Question: at which pressure does the lattice parameter a of CsF (rock salt) reach 5.759 Å, within 0.010 Å? Calculations with r2SCAN+rVV10 in VASP are used to find out. Calculations are limited to 0, 1, 2, 3 and 4 GPa.

Beginning with 2 GPa, the value comes out at 5.840 Å. So far the value is too high. Known from physics: pressure usually shortens the lattice parameters. Next run uses 3 GPa and gives 5.794 Å.

A straight line through the last two runs reaches the target at about 3.8 GPa. The nearest available setting is 4 GPa, which gives 5.752 Å. Close enough to 5.759 Å. Stopped after three runs.